The refractive index across crystals of three elements: a search for a set value

The task is to find which of 11 crystals of three elements has a refractive index of 1.74, within 0.04. The refractive index is calculated for one candidate at a time with PBEsol in VASP 6.6.1.

Values of band gap for the candidates, as obtained in earlier calculations, are collected below.

```
candidate         band gap (eV)
Ge2N2O (Imm2)               2.7
MgCd2S3 (P3m1)              1.5
HfGeO4 (I4_1md)             2.0
Rb2AgI3 (P-3m1)             2.3
GaInF6 (R-3)                4.4
YAl4N5 (I4/m)               2.3
Na3AsS3 (R3c)               2.1
Ga2SiS (I-42d)              1.3
LaPO4 (I4_1/amd)            5.0
K2BrCl (C2/m)               4.5
YAl3O6 (R3)                 5.0
```

Earlier results show that for crystals of three elements the refractive index is mostly lower when the band gap is larger. The choice of candidates follows this trend.

The search begins with MgCd2S3, which gives 2.34.

With the value too high, the next choice is Ge2N2O, whose band gap of 2.7 eV is larger. The calculation gives 2.04.

Since the value exceeds the target, the search moves to a larger band gap and takes GaInF6 (4.4 eV). Its result is 1.54.

The band gap of the wanted crystal is expected to lie between 2.7 eV and 4.4 eV, according to the results to date and the rule that guided the search. No untried candidate falls within these bounds, so the search ends here. The closest value, 1.54, was obtained for GaInF6.